For ZnSe (wurtzite), what biaxial strain in the (0001) plane gives a band gap of 2.439 eV within 0.002 eV? Calculations with HSE06@PBE, done in GPAW, will tell us. Before these calculations, the structures had been relaxed with another method, PBEsol. The calculations can only be run at the following settings: -1, 0, +1 and +2 %.

Our first calculation is at 0 %. The result is 2.433 eV. The value is too low so far. Since one result says nothing about the direction, we try a second setting, -1 %, and obtain 2.444 eV. The target of 2.439 eV falls between the results of the neighbouring settings -1 % and 0 %. Because neither result is within the tolerance and there is nothing in between to try, the search ends here. The closest result, 2.444 eV, comes from -1 %. A straight-line estimate between the two gives about -0.5 %.